### Finding the biaxial strain in the (0001) plane that gives GeSnSeS (R3m) a chosen mean nearest-neighbour distance

The aim is to find the biaxial strain in the (0001) plane at which GeSnSeS (R3m) has a mean nearest-neighbour distance of 2.67 Å, to within 0.01 Å. Each trial setting is calculated with r2SCAN using VASP. Runs are available at 0, +1.5, +3 and +4.5 % and at no other settings.

At +3 %, the starting point, the calculation yields 2.72 Å. The value obtained so far is too high. Since stretching a crystal usually moves its atoms apart, the next run uses +1.5 %, which gives 2.70 Å. At 0 %, the available setting closest to the linear estimate of −0.8 % from the last two runs, the result is 2.67 Å. The result is close enough to the target of 2.67 Å, and no further runs are needed.